The task: find the strain along the line at right angles to a shortest lattice vector under uniaxial stress at which WTeSe (single layer) has an electron affinity of 3.211 eV, give or take 0.006 eV. Calculations with HSE06, run in VASP 6.6.1, will answer it. As a preparation step, all crystal structures were relaxed with PBEsol. You cannot pick any value you like here. Runs are possible at -1, 0, +1 and +2 %, and at no other settings.

The first calculation, at +1 %, gives 3.228 eV.

Too high so far. One run is not enough to tell the direction, so the next calculation is at -1 %, giving 3.196 eV.

Using a straight line through the two latest results, the estimate is about -0.1 %. The closest setting we can use is 0 %, and it yields 3.197 eV.

Since 0 % and +1 % are neighbouring settings and their results lie on opposite sides of 3.211 eV, there is nothing in between to try, and neither result is within the tolerance. The best we can report is 0 %, with 3.197 eV. Linear interpolation between the two gives about +0.5 % as the point where the target would be reached.